Selecting from barium-doped crystals that contain strontium by change in volume per atom

Using VASP with PBEsol, the workflow calculates the change in volume per atom of 12 barium-doped crystals that contain strontium one by one until it finds a value of 0.204 %, within 0.050 %.

The table below lists the distance to the site's neighbours of each candidate, as known from earlier calculations.

```
candidate  crystal structure                      defect  mean distance to neighbours (Å)
SrPtSi                 P2_13  Ba-doped, cell of 24 atoms                            3.652
Sr                       fcc  Ba-doped, cell of 27 atoms                            4.220
Sr2TiNbO6               I4/m  Ba-doped, cell of 30 atoms                            2.827
SrAl4                 I4/mmm  Ba-doped, cell of 25 atoms                            3.494
Sr3Sc2O6              I4/mmm  Ba-doped, cell of 33 atoms                            2.692
Sr2TiTaO6             P4/mmm  Ba-doped, cell of 40 atoms                            2.847
SrAu2O4               I4_1/a  Ba-doped, cell of 28 atoms                            2.706
SrCd               CsCl type  Ba-doped, cell of 32 atoms                            3.502
Sr2ZrSnO6               I4/m  Ba-doped, cell of 30 atoms                            2.799
SrO                rock salt  Ba-doped, cell of 32 atoms                            2.649
SrNb3O6                  R3m  Ba-doped, cell of 70 atoms                            2.675
Sr2PH                   P3m1  Ba-doped, cell of 36 atoms                            3.073
```

Earlier results for barium-doped crystals that contain strontium indicate that a larger distance to the site's neighbours mostly goes with a smaller change in volume per atom, and the workflow uses this to choose among the candidates.

For Ba-doped SrAu2O4, the first crystal calculated, the change in volume per atom is 2.119 %. With the last result too high, Ba-doped SrPtSi is chosen next for its larger distance to the site's neighbours of 3.652 Å. Its calculation gives 1.054 %. This is too high, so the next candidate should have a larger distance to the site's neighbours. The choice is Ba-doped Sr, whose distance to the site's neighbours is 4.220 Å, and it gives 0.222 %. Since the result lies within the tolerance around the target of 0.204 %, this crystal is the one sought, and the search is complete.